**Ga2In2Se3S (P3m1): reaching a target mean nearest-neighbour distance by varying the biaxial strain in the (0001) plane**

For Ga2In2Se3S (P3m1), the task is to find the biaxial strain in the (0001) plane at which the mean nearest-neighbour distance comes to 2.537 Å, give or take 0.001 Å. The runs were done with PBE+D3(BJ) in VASP. Keep in mind that we can only run the calculations at -1.5, -1, -0.5 and 0 %, so the answer has to be one of those settings.

I started at 0 %, which gives 2.542 Å. The current result is too high, and stretching a crystal usually moves its atoms apart. Putting those two together, the next setting to try was -0.5 %. It gave 2.537 Å. That is within the tolerance, so the search stops here.